The transverse strain of AlN (wurtzite) is to be brought to 0.69 %, within 0.07 %, by choice of the strain along [1-100] under uniaxial stress. Runs at several settings are calculated with PET-MAD-S 1.6 in UPET 0.3.1. Runs can be performed at the following settings only: -3, -1.5, +1.5 and +3 %.

The first run is made at +1.5 %, and −0.34 % is obtained. It is known that a crystal that is stretched in one direction usually shrinks across it. With the current value too low, the search was therefore moved to −1.5 %, which gave 0.35 %.

A straight line through the last two runs reaches the target at about −3.0 %. The nearest available setting, −3 %, gives 0.72 %. The target of 0.69 % is reached within the tolerance. No further settings were tried.